For In2O3 (Pbcn), we search for the share of In replaced by Sc that brings the volume per atom to 11.428 Å³. A result within 0.050 Å³ counts as a match. The method is r2SCAN, and the program is VASP 6.6.1. The runs are limited to 0, 25, 50, 75 and 100 %.

At 25 %, the first run gives 12.164 Å³. The result is too high. One run is not enough to show the direction. So we also run at 50 %, which gives 11.904 Å³. From the last two runs, a straight line puts the target near 96 %. We use 100 %, which is nearest. This gives 11.396 Å³. So the target of 11.428 Å³ is met within the tolerance. It took three runs.